### Matching a target bulk modulus in Sr (fcc) by varying the share of Sr replaced by La

The task is set for Sr (fcc). At which share of Sr replaced by La does its bulk modulus come to 13 GPa, within 1 GPa? Calculations with PBEsol in Quantum ESPRESSO are used to answer this. Only the settings 0, 50, 75 and 100 % are available for runs.

A first run at 50 % gives 20 GPa. Too high a value is obtained. One run does not show the direction. A second run is therefore made at 75 %, with 23 GPa.

The last change moved away from the target. So 0 % is tried instead. The result is 13 GPa. With this, the tolerance is met after three runs. No further runs are made.

All runs described above are listed below in the order in which they were made.

```
share replaced (%)  bulk modulus (GPa)
50                                  20
75                                  23
0                                   13
```